Searching crystals that contain indium for a chosen maximum zone-centre phonon frequency without LO shift

This search goes through 12 crystals that contain indium to find a maximum zone-centre phonon frequency without LO shift of 796.26 cm⁻¹, within 20.00 cm⁻¹. One candidate is calculated at a time, using PBEsol in VASP. The table below gives the bulk modulus of every candidate, taken from earlier calculations.

| candidate | structure | bulk modulus (GPa) |
|---|---|---|
| Al2In4As3P3 | Pmm2 | 66.7 |
| LuSc2InN4 | P2/m | 195.9 |
| InAgSe2 | I-42d | 54.0 |
| Y2ScInN4 | C2/m | 179.3 |
| In2CS | R3m | 75.4 |
| Cr2In | I4/mmm | 176.8 |
| InO | I4/mmm | 92.0 |
| InAs | Pa-3 | 55.1 |
| Al2Ga3InP6 | P3m1 | 81.3 |
| Al4InN5 | R-3m | 241.9 |
| In2BAsP2 | P3m1 | 72.2 |
| In7Sb2As4P | R3m | 51.9 |

Among crystals that contain indium, a higher bulk modulus mostly goes with a higher maximum zone-centre phonon frequency without LO shift, according to earlier results. The search uses this as a guide. The search starts with Cr2In, which gives 345.72 cm⁻¹. That is too low, so the next candidate has a higher bulk modulus: LuSc2InN4, with 195.9 GPa. It gives 609.92 cm⁻¹. The result is below the target. A crystal with a higher bulk modulus is next, Al4InN5 at 241.9 GPa, and it gives 786.10 cm⁻¹. This crystal is the one that was looked for, and the search ends after three runs.